The question is which of 14 crystals of space group I-42m reaches a minimum direct gap of 5.76 eV, to within 0.10 eV. Each candidate is calculated in turn using PBE in VASP 6.6.1.

Earlier calculations give the following values of volume per atom for the candidates.

```
candidate   volume per atom (Å³)
Zr3HfO8                   11.468
BaHf2SnO6                 14.361
LiLaSn2O6                 13.070
Zr3TiO8                   11.323
CaLi2SiO4                 10.598
Zr3GeO8                   11.242
CaLi2GeO4                 11.373
KLaTi2O6                  12.145
Zr3HfS8                   20.908
LuYGa2O6                  11.118
Zr3HfSe8                  24.393
SrCaZr2O6                 13.800
TiTl2CdTe4                33.569
ZnAg2SiS4                 21.273
```

The choice was guided by earlier results for crystals of space group I-42m, among which those with a larger volume per atom mostly have a smaller minimum direct gap. Zr3TiO8 is calculated first, with a result of 3.45 eV. Since the value is too low, the next candidate is CaLi2SiO4, with a smaller volume per atom of 10.598 Å³. Its result is 5.72 eV. This crystal meets the target within the tolerance, which ended the search after two runs.